The question is at which share of Sb replaced by As the Debye temperature of ScSb (rock salt) reaches 310.15 K, within 5.00 K. This can be answered with calculations using PET-OMAD-S in UPET 0.3.1. The set of settings is fixed at 0, 25, 50, 75 and 100 %, and runs outside that set are not possible.

The first run, at 100 %, gives 387.21 K. At an end of the range, the first value was too high. There is nothing further out to try, so the search steps inward to 75 %, where the value is 349.57 K. Fitting a straight line to the last two runs gives roughly 49 %. Taking the nearest available setting, 50 %, the result is 330.83 K. From a straight line through the two most recent results, the target should be at about 22 %. The run at 25 %, as close as possible to that, gives 307.40 K. That is within tolerance of the target, so the search stops here.